## Which of the crystals of three elements has the wanted mean nearest-neighbour distance

Which of 11 crystals of three elements gives a mean nearest-neighbour distance of 2.746 Å? We accept results within 0.040 Å. Calculations use r2SCAN in GPAW 26.7.0, one candidate at a time.

Known values of mean atomic mass for the candidates:

| candidate | structure | mean atomic mass (u) |
|---|---|---|
| GeSe2O6 | P2_1/c | 36 |
| Pb8Te7Se | Fmm2 | 164 |
| Al3InN4 | Pm-3m | 31 |
| K2PdCl4 | P4/mmm | 47 |
| TaWN2 | P3m1 | 98 |
| GaIn3Te4 | I422 | 116 |
| KMnF3 | cubic perovskite | 30 |
| NaGaS2 | I-42d | 39 |
| Na3PSe4 | I-43m | 52 |
| CoPt3Si4 | Pm | 95 |
| GaHgSe2 | R-3m | 107 |

The choice is guided by earlier results for crystals of three elements. They show that a higher mean atomic mass mostly comes with a larger mean nearest-neighbour distance. We start with CoPt3Si4. The result is 2.358 Å. Below target. The next choice is GaIn3Te4, with a higher mean atomic mass of 116 u. Its result is 3.010 Å. A straight line through the last two points hits the target near a mean atomic mass of 107 u. The best remaining match is GaHgSe2, at 107 u. Its result is 2.737 Å. This is the crystal the search was after. It took three runs to find it.